### Data for SrNiO3 (P6_3/mmc): lattice parameter c against share of O replaced by S

Sought: the share of O replaced by S that gives SrNiO3 (P6_3/mmc) a lattice parameter c of 5.723 Å, within 0.020 Å. All runs were made with PBEsol in the unnamed plane-wave code. No settings other than 0, 33.3, 66.7, 83.3 and 100 % were considered in the calculations.

At 0 %, the first run yields 4.745 Å. The extreme setting used first gave too low a value. Consequently, only the settings on one side were left to be tried, and the run with 33.3 % followed, yielding 4.983 Å.

The last step did not go far enough, although in the right direction. The next run is made at 66.7 %, yielding 5.661 Å. The direction of the last step was correct, but the step was too small. A run at 100 %, further in the same direction, gives 5.722 Å. The deviation from the target is within the tolerance. The search was therefore closed.